Dependence of the minimum direct gap of AlB3N4 (P-43m) on strain along [111] under uniaxial stress

The question is which strain along [111] under uniaxial stress brings the minimum direct gap of AlB3N4 (P-43m) to 4.00 eV, within 0.01 eV. It is answered by r2SCAN calculations carried out with GPAW 26.7.0. Before the calculations, the structures were relaxed using PBE. Runs are available at 0, +1.5, +3 and +4.5 % and at no intermediate or further settings.

At 0 %, the first calculation gives 4.16 eV.
The first run used a setting at one end of the available range, and the result was too high. Only settings on one side are therefore left, and +3 % was run next. It gave 4.04 eV.
From the last two runs, a linear estimate gives roughly +4.0 %. The next run is therefore at +4.5 %, the nearest possible setting, and gives 4.00 eV.
This is sufficiently close to the target of 4.00 eV, so the search ends after three runs.